The target is a volume per atom of 22.40 Å³, within 0.50 Å³, among 9 crystals of two elements. Each candidate is calculated separately with PBE in the unnamed plane-wave code. The mean atomic mass of each candidate is already known:

```
candidate  structure  mean atomic mass (u)
CrBr       rock salt                    66
ScF           P4/nmm                    32
ZnS           P6/mmm                    49
Be2Se3         P-4m2                    51
LiCl       CsCl type                    21
In5Sb          F-43m                   116
LiF           P6_222                    13
YSe2        fluorite                    82
NbSi2         P6_222                    50
```

Among crystals of two elements, a higher mean atomic mass mostly goes with a larger volume per atom, according to earlier results. The search uses this.

1. The first candidate is YSe2, with a volume per atom of 26.89 Å³.
2. This is above the target. A candidate with a lower mean atomic mass should help, and CrBr has one, at 66 u. Its result is 23.98 Å³.
3. By a straight line through the last two points, the target lies at a mean atomic mass near 57 u. The closest candidate left, Be2Se3 at 51 u, yields 20.53 Å³.

Of all three runs, the one closest to the goal was that of CrBr, at 23.98 Å³. By the results so far and the guiding rule, the crystal sought should have a mean atomic mass between 51 u and 66 u, yet no candidate still untried lies there, and the search ends.